### Selecting crystals of space group I4/mcm by their mean nearest-neighbour distance

Among 15 crystals of space group I4/mcm, we searched for one with a mean nearest-neighbour distance of 3.273 Å to within 0.050 Å. Each candidate was calculated in turn with PBEsol as implemented in Quantum ESPRESSO 7.5.

The following table lists the mean atomic mass, which is known for every candidate.

```
candidate	mean atomic mass (u)
Ta2Co	140.28
InS	73.44
K4PbTe3	93.30
RbPb2I5	141.80
InTe	121.21
Ta2Ni	140.20
RhPb2	172.44
Na2Au	80.98
KCrF3	29.62
LiHF2	11.49
MgTiO3	24.03
CaFeF4	28.65
VPb3O5	83.62
NaAuF4	49.33
InSe	96.90
```

For crystals of space group I4/mcm, earlier results indicate that the mean nearest-neighbour distance is mostly larger where the mean atomic mass is higher. The choice of candidates follows this trend.

For the first candidate, VPb3O5, the mean nearest-neighbour distance came out as 2.071 Å. The value was too low. The next candidate, RbPb2I5, has a higher mean atomic mass of 141.80 u, and it gave 3.243 Å. It is therefore the crystal that was looked for. The search required two runs.